## Screening crystals that contain silicon for a given volume per atom

The aim is to find, among 11 crystals that contain silicon, one with a volume per atom of 12.2 Å³, to within 0.2 Å³. Candidates are calculated one after another with PBE+U, using VASP.

For every candidate the mean atomic mass is known in advance. It is given in the table below.

```json
[
  {"candidate": "Lu2CoSi4O12", "structure": "C2/m", "mean atomic mass (u)": 37.54},
  {"candidate": "CrTlSi2O6", "structure": "C222", "mean atomic mass (u)": 40.85},
  {"candidate": "ZnFeSi2O6", "structure": "C2/c", "mean atomic mass (u)": 27.34},
  {"candidate": "MnSi2O5", "structure": "C2/c", "mean atomic mass (u)": 23.89},
  {"candidate": "EuIn2Ir4Si4", "structure": "I-42m", "mean atomic mass (u)": 114.80},
  {"candidate": "Sr3MnSi5O14", "structure": "P321", "mean atomic mass (u)": 29.66},
  {"candidate": "RbCrSiO4", "structure": "Cc", "mean atomic mass (u)": 32.79},
  {"candidate": "Ca2Fe2SiO7", "structure": "P2_1", "mean atomic mass (u)": 27.66},
  {"candidate": "EuRe2SiC", "structure": "Cmcm", "mean atomic mass (u)": 112.90},
  {"candidate": "EuCo4Ni6Si2", "structure": "P4/nmm", "mean atomic mass (u)": 61.23},
  {"candidate": "MgMnSiO4", "structure": "Pnma", "mean atomic mass (u)": 24.47}
]
```

In previous results for crystals that contain silicon, the volume per atom is mostly larger when the mean atomic mass is higher. That trend guides which candidate to try. We start with EuRe2SiC. Its volume per atom comes out as 16.3 Å³. Since the value lies above the target, we take EuCo4Ni6Si2, whose mean atomic mass is lower at 61.23 u. Its result is 12.2 Å³. That matches the target 12.2 Å³ within the tolerance, and the search ends after two runs.